At which pressure does the lattice parameter c of Si6Ge5C (P3m1) come to 18.844 Å, within 0.020 Å? Calculations with MACE-MPA-0, carried out in MACE, are used to answer this. A run may be performed at each of the settings 0, 2, 4 and 6 GPa, but at no other setting.

Starting at 6 GPa, the calculation gives 18.616 Å. It is known that pressure usually shortens the lattice parameters. As the value so far is too low, the next setting lies on the side this indicates, and the run at 4 GPa gives 18.717 Å. Taking the last two runs and assuming a straight line, the target is expected near 1.5 GPa. The nearest possible setting is 2 GPa, and it gives 18.842 Å. The target is thus met within the tolerance, and the search concludes after three runs.

The following table records each of the runs described above, in the order in which they were made.

| pressure (GPa) | c (Å) |
|---|---|
| 6 | 18.616 |
| 4 | 18.717 |
| 2 | 18.842 |